At which biaxial strain in the (100) plane does the density of W5Mo2 (Fmmm) come to 16.515 g/cm³, within 0.020 g/cm³? I answered this with calculations using EAM in LAMMPS. Only 0, +0.75, +1.5 and +2.25 % can be used as settings.

At 0 %, the first calculation yields 16.671 g/cm³. At this point the result was too high. It is known that stretching a crystal usually lowers its density, so the next run used +1.5 % and gave 16.363 g/cm³. Drawing a straight line through the two most recent results puts the target at roughly +0.76 %. The nearest setting I can use is +0.75 %. It gives 16.517 g/cm³. This falls within the tolerance, which ends the search after three runs.